We look among 14 crystals that contain platinum for one whose density is 15.1 g/cm³, to within 0.3 g/cm³. Each candidate is calculated separately with EAM in LAMMPS. The table lists the known mean atomic mass of each candidate.

| candidate | structure | mean atomic mass (u) |
|---|---|---|
| Pt4W | I4/m | 192.8 |
| Pd3Pt5Mo4 | C2 | 139.9 |
| CoNi2Pt | C2/m | 92.8 |
| CoCu3Pt3 | Imm2 | 119.3 |
| FeCo3Pt2 | P3m1 | 103.8 |
| CoNi6Pt | P4/mmm | 75.8 |
| Cu4Ag3Pt | R3m | 96.6 |
| Fe4Ni3Pt | I4/mmm | 74.3 |
| Au6Pt6WMo3 | I4mm | 176.5 |
| Ni3Pt | R-3m | 92.8 |
| FeNi2Pt | F-43m | 92.1 |
| CoNi4Pd2Pt | P4mm | 87.7 |
| PdPt | P4/nmm | 150.8 |
| MgPd2Pt5 | I4/mmm | 151.6 |

Earlier results on crystals that contain platinum link the two properties. Where the mean atomic mass is higher, the density is mostly higher as well, and this guides which candidate to try. We start with Pt4W, which gives 20.4 g/cm³. Too high, so we go to a lower mean atomic mass: CoCu3Pt3 (119.3 u), which gives 15.3 g/cm³. This crystal meets the condition, and the search ends here.